Using PBE+D3(BJ) in CP2K, we calculate the minimum direct gap of 9 crystals that contain nitrogen one after the other until one reaches 4.616 eV within 0.200 eV. All structures enter these calculations after a prior relaxation with PBEsol.

The table below gives the known mean atomic mass of each candidate.

| candidate | structure | mean atomic mass (u) |
|---|---|---|
| AlGa2N3 | P3m1 | 34.74 |
| GaAlN2 | Pmc2_1 | 31.18 |
| MgSiN2 | I-42d | 20.10 |
| Si3N4 | P31c | 20.04 |
| GaInN2 | R-3m | 53.14 |
| AlGaB2N4 | Cm | 21.79 |
| Si3N4 | P6_3/m | 20.04 |
| Si2Ge3SnN8 | Pm | 36.06 |
| LiZnN | half-Heusler | 28.78 |

The choice of the next candidate follows a trend seen in earlier results for crystals that contain nitrogen: a higher mean atomic mass mostly comes with a smaller minimum direct gap.

We begin with GaAlN2, which gives 3.040 eV. We are below the target and move to Si3N4 (P31c), whose mean atomic mass of 20.04 u is lower. This gives 4.767 eV. The search ends with Si3N4 (P31c), whose value of 4.767 eV matches the target.